Target: an electronic permittivity of 4.907 ± 0.030 for Nb2O5 (C2/m), by adjusting the strain along [001] under uniaxial stress. Calculations: r2SCAN, the unnamed code. Runs are restricted to -3, -2, -1 and 0 %, and no other settings can be requested.

A first run at -2 % yields 4.954.

The value is too high. With a single point the direction is unclear, so we try -1 %, which gives 4.827. The search ends without a match. The target of 4.907 falls between the results of the neighbouring settings -2 % and -1 %, and both miss it by more than the tolerance. -2 % comes closest, at 4.954. Linear interpolation puts the target near -1.6 %.